The aim was to find which of 9 crystals that contain mercury has a band gap of 0.5 eV, within 0.1 eV. Candidates were calculated one after another using HSEsol in VASP 6.6.1. The crystal structures had been relaxed beforehand with a different method, PBEsol. Each candidate is listed below with its known mean atomic mass.

| candidate | structure | mean atomic mass (u) |
|---|---|---|
| MgHgO2 | P-4m2 | 64.22 |
| HgCdTe2 | P-4m2 | 142.05 |
| HgPb3S4 | R-3m | 118.80 |
| MgHg2SeS2 | P3m1 | 94.76 |
| Cd2HgTe3 | P3m1 | 134.70 |
| Mg2ZnHgTe2S2 | Cm | 79.24 |
| Mg2HgTe2Se | P3m1 | 97.23 |
| Hg6Se5S | P3m1 | 135.87 |
| MnHgTe2 | P-3m1 | 127.68 |

Earlier results for crystals that contain mercury show that those with a higher mean atomic mass mostly have a smaller band gap. This trend guides the choice of candidates.

The first candidate was MgHgO2, with a band gap of 1.1 eV. Since the value was above the target, we chose a crystal with a higher mean atomic mass. The choice was Mg2HgTe2Se, at 97.23 u, which gave 1.3 eV. For Mg2HgTe2Se, the result went in the wrong direction. The mean atomic mass alone therefore does not settle the outcome. With the result above the target, we turned to HgCdTe2, whose mean atomic mass of 142.05 u is higher. It yielded 0.6 eV. It is therefore the crystal that was looked for. The search required three runs.